The aim here is to find the strain along [100] under uniaxial stress that gives ZnBeS2 (P-4m2) a volume per atom of 16.989 Å³, within 0.006 Å³. All runs use r2SCAN, in VASP. The calculations cover only the settings -0.5, 0, +0.5 and +1 %.

At 0 %, the first run gives 16.901 Å³. The next run uses +0.5 % and gives 16.944 Å³. This choice follows from the last result, which was too low, and from the fact that stretching a crystal usually gives it more volume. A straight line through the last two runs reaches the target at about +1.02 %. The nearest setting available is +1 %. It gives 16.987 Å³. With this, the target is reached. Three runs were needed in total.